Setting the in-plane stress of GaAlN2 (P-4m2) by varying the biaxial strain in the (001) plane

We search for the biaxial strain in the (001) plane that sets the in-plane stress of GaAlN2 (P-4m2) to −3.1 GPa within 0.6 GPa. Each run uses r2SCAN+D3(BJ) in the unnamed code. Calculations are available only at -2, -1, +1 and +2 %.

Our first run uses +1 % and returns 2.8 GPa. The result to date is too high. The next step follows from the fact that more stretching needs more tensile stress. Setting −2 % gives −6.2 GPa. A linear estimate places the target near −1.0 %. The closest available setting is −1 %. The run gives −3.0 GPa. This agrees with the target within the tolerance, and the search ends.